Which of 10 crystals that contain boron has an estimated Vickers hardness of 18 GPa, within 1 GPa? To answer this, I calculated the estimated Vickers hardness of one candidate after another with LDA in CP2K.

The formation energy of each candidate is known from earlier calculations and is listed below.

```
candidate	formation energy (eV/atom)
In4BAsP4 (Imm2)	-0.0044
AlB2AsP2 (I-4m2)	-0.2035
GaB2SbAs2 (P3m1)	0.1311
GaBP2 (P-4m2)	-0.2286
GaBSbP (P3m1)	-0.0322
B4P3N (P-43m)	-0.4226
BN (zinc blende)	-1.6440
B4SbAs3 (P-43m)	0.1101
AlInBSb3 (Cc)	0.1433
GaB3P4 (P-43m)	-0.2504
```

Earlier results for crystals that contain boron show that those with a higher formation energy mostly have a lower estimated Vickers hardness. I used this to guide the choice of the next candidate. Starting with GaBSbP, I obtain 11 GPa. Because this is too low, I picked GaB3P4 next, with a lower formation energy (-0.2504 eV/atom). The calculation yields 18 GPa. The search therefore ends here, with this crystal as the one sought.